# Tuning the volume per atom of W3MoSe4S4 (P3m1) by strain along [1-100] under uniaxial stress

This exercise finds the strain along [1-100] under uniaxial stress giving W3MoSe4S4 (P3m1) a volume per atom of 18.70 Å³, within 0.03 Å³. All runs are PBE+D3(BJ) calculations in VASP. Only the settings -2.4, -1.2, 0, +1.2 and +2.4 % are available for runs.

At 0 %, the first calculation yields 18.57 Å³. So far the result is too low. We know that stretching a crystal usually gives it more volume. This points to +1.2 % as the next setting, which gives 18.72 Å³. This falls within the tolerance. The search is complete after two runs. Interpolated between the runs, 18.70 Å³ corresponds to about +1.04 %.